AlBPN (P-6m2): setting volume per atom by biaxial strain in the (0001) plane

Search over biaxial strain in the (0001) plane for AlBPN (P-6m2). Target volume per atom: 14.20 Å³ ± 0.03 Å³. Method PBE+D3(BJ), program VASP. Only -0.75, 0, +0.75 and +1.5 % are open for calculation.

The first calculation, at −0.75 %, returns 13.83 Å³. Current result: too low. Because stretching a crystal usually gives it more volume, +0.75 % is the setting to try next. The run gives 14.19 Å³. Close enough to the target of 14.20 Å³. Search finished.